## Crystals that contain oxygen with a chosen volume per atom

Target: a volume per atom of 10.98 Å³, within 0.30 Å³. Candidates: 11 crystals that contain oxygen. Method: MACE-MPA-0 in MACE, one calculation at a time.

For each candidate the mean atomic mass is available in advance:

| candidate | structure | mean atomic mass (u) |
|---|---|---|
| Al3InO6 | R32 | 29.2 |
| CaPbO3 | cubic perovskite | 59.1 |
| ScAlCu2O4 | C2/m | 32.9 |
| CdCu5O6 | P3m1 | 43.8 |
| NiSbO3 | R3 | 45.7 |
| Lu4S3O3 | Pm | 84.4 |
| MgCdO2 | Cm | 42.2 |
| K4BiAsO5 | Amm2 | 47.3 |
| MgAgBO3 | P6_3/mmc | 31.8 |
| CaCO3 | R-3c | 20.0 |
| YTlO3 | R32 | 68.3 |

For crystals that contain oxygen, a higher mean atomic mass mostly goes with a larger volume per atom. We use this to pick the next candidate.

Al3InO6 is calculated first. It gives 9.75 Å³.

Too low. Next comes a crystal with a higher mean atomic mass, MgAgBO3 (31.8 u). Result: 10.91 Å³.

This crystal matches the target 10.98 Å³. The search stops after two runs.